Al2CoAg (P4/mmm), volume per atom. Want 14.068 Å³, within 0.002 Å³. Will scan biaxial strain in the (001) plane. PET-OMat-S calculations in UPET. The available settings are -3.6, -2.4, -1.2 and 0 %. Nothing in between can be run.

First run at 0 %: 14.072 Å³. Value too high at this point. Stretching a crystal usually gives it more volume, so we try -1.2 % next. The run gives 14.067 Å³. Result at -1.2 % is 14.067 Å³. That meets 14.068 Å³. Stopping here.